## Crystals that contain niobium: locating a crystal by its mean nearest-neighbour distance

The aim is to find, among 10 crystals that contain niobium, one with a mean nearest-neighbour distance of 2.751 Å (tolerance 0.020 Å). Each candidate is calculated in turn with TPSS in VASP. Known beforehand for each candidate is its mean atomic mass:

\begin{tabular}{lr}
\hline
candidate & mean atomic mass (u) \\
\hline
TaNbP2 (P4/mmm) & 83.95 \\
CaNbO3 (R-3c) & 36.20 \\
TaNb (P4/mmm) & 136.93 \\
TaNbCN (P-6m2) & 74.97 \\
TaNbC2 (P4/mmm) & 74.47 \\
NbN (WC type) & 53.46 \\
TiNbMoN3 (Imm2) & 46.46 \\
TaNbVN3 (P3) & 61.14 \\
TiNbVN3 (Imm2) & 38.96 \\
Sr2TiNbO6 (P4/mmm) & 41.20 \\
\hline
\end{tabular}

In crystals that contain niobium, the mean atomic mass and mean nearest-neighbour distance have mostly moved together in earlier results: a higher mean atomic mass, a larger mean nearest-neighbour distance. That is used to pick the next candidate.

I started with TiNbMoN3. Result: 2.122 Å. Too low, so next a crystal with a higher mean atomic mass: TaNbP2 (83.95 u), which gives 2.526 Å. The result is too low. TaNb, whose mean atomic mass is 136.93 u and so higher, gives 2.761 Å. That is close enough to 2.751 Å to be within the tolerance, so this crystal is the one sought.